**The lattice parameter a of BaAl2SnO6 (R32) as a function of pressure**

The aim was to find the pressure at which BaAl2SnO6 (R32) has a lattice parameter a of 5.3100 Å, to within 0.0030 Å, using rigid-ion Morse calculations in LAMMPS. The available runs are restricted to 0, 2.5, 5 and 7.5 GPa, and intermediate settings were not computed.

Starting at 0 GPa, we obtain 5.3335 Å. The value so far is too high, and since pressure usually shortens the lattice parameters, the next run moved to 2.5 GPa, which gave 5.3115 Å. The target, 5.3100 Å, is thus reached within the tolerance after two runs, and the search ends.